## Finding a crystal with a chosen electron affinity among films that contain arsenic

Goal: an electron affinity of 3.581 eV, within 0.060 eV, among 8 films that contain arsenic. Method: revPBE in SIESTA 5.4.2, applied to one candidate after another. The crystal structures were relaxed beforehand with PBEsol.

The following table lists the band gap of the candidates. All values come from earlier calculations.

```
candidate           crystal structure    film  band gap (eV)
Tl3AsSe3(11-20)                   R3m   4.9 Å           1.82
In2AsN(11-20)                    P3m1   5.8 Å           0.47
Ga3SbAs2(010)                    Imm2  12.3 Å           0.68
MgSnAs2(11-20)                    R3m   8.6 Å           0.69
NaLiAsPN4(100)                    I-4   9.9 Å           1.29
Al2GaIn3As3P3(010)                 Cm   6.1 Å           0.52
AlGaInAs3(010)                     Cm   4.1 Å           1.79
InAs(110)                 zinc blende  12.9 Å           0.79
```

Earlier results on films that contain arsenic help here. Where the band gap is larger, the electron affinity is mostly smaller. The next candidate is chosen on this basis. First candidate: In2AsN(11-20), with an electron affinity of 4.231 eV. The result is too high. InAs(110) has a larger band gap, namely 0.79 eV. It comes out at 3.921 eV. Linear estimate from the last two results: band gap about 1.14 eV. Closest remaining candidate NaLiAsPN4(100) (1.29 eV) gives 2.910 eV. The search ends here without a match. From the results so far and the rule that guided the search, the wanted crystal should have a band gap between 0.79 eV and 1.29 eV. None of the untried candidates has a band gap in that range. The closest result was that of InAs(110), at 3.921 eV.